**Selecting one of the crystals that contain copper by its maximum zone-centre phonon frequency without LO shift**

The question here is which of 16 crystals that contain copper has a maximum zone-centre phonon frequency without LO shift of 692.95 cm⁻¹, to within 20.00 cm⁻¹. I calculated the maximum zone-centre phonon frequency without LO shift of the candidates one after another with LDA, using VASP. From earlier calculations, I compiled the mean nearest-neighbour distance of all candidates, as listed below.

| candidate | structure | mean nearest-neighbour distance (Å) |
|---|---|---|
| NbCu | CsCl type | 2.66 |
| CuBSe2 | P3m1 | 2.10 |
| BaCuSF | P4/nmm | 2.46 |
| CuAuSn2 | P-3m1 | 2.65 |
| Sc3CuO | Pm-3m | 2.30 |
| CuI | zinc blende | 2.54 |
| NiCu | P4/mmm | 2.44 |
| BaCuTeF | P4/nmm | 2.61 |
| AlCu | WC type | 2.54 |
| CuScO2 | R-3m | 1.87 |
| CuSbBr4 | P2/m | 2.61 |
| AlCuSeS | R3m | 2.25 |
| ScInCu2O4 | P2/m | 1.88 |
| Cu2O | Pn-3m | 1.81 |
| TiAl4Cu | I4/mmm | 2.60 |
| TiCu2 | P6/mmm | 2.43 |

The choice of candidates was guided by earlier results for crystals that contain copper, in which a larger mean nearest-neighbour distance was mostly accompanied by a lower maximum zone-centre phonon frequency without LO shift. I started the search with BaCuSF, whose maximum zone-centre phonon frequency without LO shift came out as 311.57 cm⁻¹. With the result too low, I selected ScInCu2O4, which has a smaller mean nearest-neighbour distance of 1.88 Å. It yielded 697.63 cm⁻¹. This matches the target of 692.95 cm⁻¹ within the tolerance, so the search ended here after two runs.